Which strain along [001] under uniaxial stress gives CrMoBi4 (P2) a density of 10.125 g/cm³, within 0.006 g/cm³? To find out, we calculate the density with PET-OMat-S in UPET 0.3.1 at several settings. We can carry out runs at 0, +1, +2 and +3 % and at no other settings.

Starting at 0 %, we find 10.156 g/cm³.

So far the value is too high. Physics gives a clear hint here: stretching a crystal usually lowers its density. Following that hint, we move to +1 % and obtain 10.121 g/cm³.

The search is finished, since this value is close enough to 10.125 g/cm³. It took two runs.